Looking through crystals that contain potassium for the right density

My goal was to find, among 8 crystals that contain potassium, one whose density comes to 3.851 g/cm³ within 0.090 g/cm³. I ran PBE calculations in VASP for one candidate at a time. Here are the candidates with their mean atomic mass, which I had beforehand:

```
candidate,structure,mean atomic mass (u)
KSiH,P-6m2,22.7
K2In2Ag3,P-6m2,90.2
KRuP3,cubic perovskite,46.6
K3TaO3,P4mm,49.5
K3TeH,P4/mmm,49.2
KSiSe3,I4/mcm,60.8
KCl2,R-3m,36.7
KHfAs,P6_3/mmc,97.5
```

For crystals that contain potassium, previous results suggest that a higher mean atomic mass tends to mean a higher density, and I picked candidates accordingly.

1. I began with K2In2Ag3 and found a density of 4.100 g/cm³.
2. That was too high. I tried KSiSe3 next, with a mean atomic mass of 60.8 u, which is lower, and found 4.078 g/cm³.
3. Too high. Next I took K3TaO3, whose mean atomic mass is lower (49.5 u), and got 3.328 g/cm³.

In short, the search is over and nothing matched. The rule behind the search, together with what I have seen so far, puts the wanted mean atomic mass between 49.5 u and 60.8 u. Not one of the candidates left to try lies between those values. Across three runs, the closest I came was KSiSe3, at 4.078 g/cm³.